Problem: find the pressure for which the calculated maximum zone-centre phonon frequency without LO shift of RbKAu2 (Heusler) lies within 2 cm⁻¹ of 138 cm⁻¹. Method: PBEsol, in GPAW. Only the following settings are available for runs: 0, 1, 2, 3 and 4 GPa.

A first calculation at 0 GPa yields 108 cm⁻¹. An initial calculation at the limit of the range gave a value below the target. Only settings in one direction are therefore left, and 2 GPa follows with 125 cm⁻¹. The change was in the right direction but too small. Going further, to 3 GPa, we find 132 cm⁻¹. Drawing a straight line through the last two results, we expect the target near 3.9 GPa. We run at 4 GPa, the closest setting available, and obtain 139 cm⁻¹. The value falls within the tolerance, so no further runs are needed. In all, the search took four runs.